Calculations with PBE+D3(BJ) in VASP 6.6.1 are used to find the biaxial strain in the (100) plane at which the density of Nb2WMoS8 (Cm) comes to 5.75 g/cm³, allowing a deviation of 0.02 g/cm³. Calculations can be performed only at the following settings: -3.6, -2.4, -1.2 and 0 %.

The search begins at −3.6 %, where the value obtained is 5.99 g/cm³. The next run uses −2.4 % and gives 5.88 g/cm³. This setting was chosen because the value so far was too high, and stretching a crystal usually lowers its density. Drawing a straight line through the two most recent results, one expects the target at roughly −1.0 %. At −1.2 %, the nearest setting to this, the value is 5.76 g/cm³. This result agrees with the target of 5.75 g/cm³ within the tolerance, and the search ends after three runs.